Tuning the band gap of Al4Sb2AsP (Cm) by adjusting the biaxial strain in the (100) plane

Our target is a band gap of 1.11 eV for Al4Sb2AsP (Cm), within 0.01 eV, and the setting to vary is the biaxial strain in the (100) plane. Each run is an HSE06@PBE calculation in GPAW. The structures used here come from an earlier relaxation with PBEsol, a different method from the one used for the values. The calculations can only be run at a fixed set of settings, however: -1, 0, +1 and +2 %.

At 0 %, the starting point, the result is 1.06 eV.

So far the value is too low, and with a single run there is no telling which direction helps. At +2 %, the second run gives 0.94 eV.

Drawing a straight line through the two most recent results puts the target near −0.8 %. We run at −1 %, the closest setting on offer, and get 1.11 eV.

That lies within the tolerance, and no further runs are needed.